## Biaxial strain in the (111) plane and the band gap of Ge3N4 (I-43d)

Calculations with PBEsol in GPAW are used to identify the biaxial strain in the (111) plane that brings the band gap of Ge3N4 (I-43d) to 1.860 eV, within 0.020 eV. For this purpose, computations are limited to the values -1.5, -0.75, 0 and +0.75 %.

An initial calculation at 0 % yields 1.770 eV.
This value is too low, and a single run does not indicate in which direction to proceed. A second run is therefore made at -1.5 %, giving 1.955 eV.
Drawing a straight line through the two most recent runs gives an estimate of about -0.73 %. Of the available settings, -0.75 % lies nearest, and the run there gives 1.869 eV.
The target is thereby reached within the tolerance, and the search closes after three runs.